**Fermi velocity of TiTaN2 (P4/mmm) tuned by biaxial strain in the (001) plane**

Task: find the biaxial strain in the (001) plane at which the Fermi velocity of TiTaN2 (P4/mmm) reached 7.75 ×10⁵ m/s, within 0.02 ×10⁵ m/s. Calculations were run with PBEsol in Quantum ESPRESSO 7.5. Only the settings 0, +1, +2 and +3 % were available for runs.

Run 1 was made at 0 % and gave 8.11 ×10⁵ m/s. The result of the first run, made at an end of the range of settings, was too high. That left only the settings on one side. +1 % was tried next and gave 8.03 ×10⁵ m/s. Since the last step had not gone far enough, the next run went further, to +2 %, and gave 7.90 ×10⁵ m/s. From a straight line through the last two points, the target lay at about +3.2 %. At +3 %, the nearest available setting, the result was 7.75 ×10⁵ m/s. That met the target within the tolerance. The search was closed after four runs.